The aim is to identify, among 11 crystals of space group Imm2 that contain germanium, a crystal whose band gap is 0.64 eV within 0.10 eV. Candidates are calculated sequentially with r2SCAN, using VASP. For each candidate, the mean atomic mass is known in advance. The values are as follows.

```
candidate   mean atomic mass (u)
GePb5C4                    115.7
PtGe2Te2Se                 112.4
TiTaVGe3                    82.9
SrGe6N8                     42.4
Si5GeC4                     26.1
Si3Ge2Sn                    58.0
Ta4Si7Ge                    82.8
CaGe6N8                     39.2
BaGe6N8                     45.7
SiGe5                       65.2
Si4Ge5Sn                    59.4
```

Among crystals of space group Imm2 that contain germanium, a higher mean atomic mass has in earlier results mostly gone with a smaller band gap, and the choice is made accordingly.

Starting with GePb5C4, the calculated band gap is 0.00 eV. Since the value falls short of the target, the search moves to a lower mean atomic mass and takes PtGe2Te2Se (112.4 u). Its result is 0.00 eV. This is below the target, so a crystal with a lower mean atomic mass is taken next: TiTaVGe3, with a mean atomic mass of 82.9 u. It gives 0.00 eV. As the result lies below the target, SiGe5 is chosen next for its lower mean atomic mass of 65.2 u. It yields 0.64 eV. The result agrees with the target of 0.64 eV within the tolerance, and this crystal is therefore the one that was sought.